### Looking through crystals of space group P4/mmm for a given shear modulus

I am looking for a crystal among 13 crystals of space group P4/mmm whose shear modulus is 32.44 GPa, within 3.00 GPa. Each candidate is calculated in turn with PET-OMat-S in UPET 0.3.1. Earlier calculations already give the mean nearest-neighbour distance for every candidate. These values are collected in the following table.

```
candidate   mean nearest-neighbour distance (Å)
Ti3Nb2MoN6                                2.123
WSeO2                                     2.073
VNi2RuSi8                                 2.379
Al3Cu2Ir                                  2.590
LaCoNiGe2                                 2.548
SrHfBi6                                   3.376
Sr2TiMnO6                                 2.102
Co5Ni2Pt3                                 2.560
Zr2NiAg                                   2.833
Nb3Al5                                    2.784
FeCoPtMo                                  2.632
MgSnS2                                    2.796
K2NbBiO6                                  2.217
```

For crystals of space group P4/mmm, those whose mean nearest-neighbour distance is larger have mostly had a shear modulus that is lower, according to earlier results. That guides which candidate comes next. First candidate: Nb3Al5, with a shear modulus of 59.78 GPa. Since the value is too high, a larger mean nearest-neighbour distance is needed. Zr2NiAg has 2.833 Å and gives 22.15 GPa. The result is below the target. I turn to a crystal with a smaller mean nearest-neighbour distance, MgSnS2 (2.796 Å), which gives 32.95 GPa. That matches the target of 32.44 GPa, and the search stops after three runs.